The aim here is to find the biaxial strain in the (001) plane at which CoNi2PtSi4 (Pm) has a volume per atom of 12.719 Å³, give or take 0.020 Å³. Each run uses PBEsol in GPAW 26.7.0. The available settings are limited to -1.2, 0, +1.2 and +2.4 %.

The search opens with a run at 0 %. The result is 12.572 Å³. The current value is too low. It is known that stretching a crystal usually gives it more volume, so +2.4 % is the sensible next setting. It gives 12.887 Å³.

Using a straight line through the two latest runs, the estimate is about +1.1 %. The nearest setting available is +1.2 %. Result: 12.732 Å³. That falls within tolerance, which finishes the search in three runs.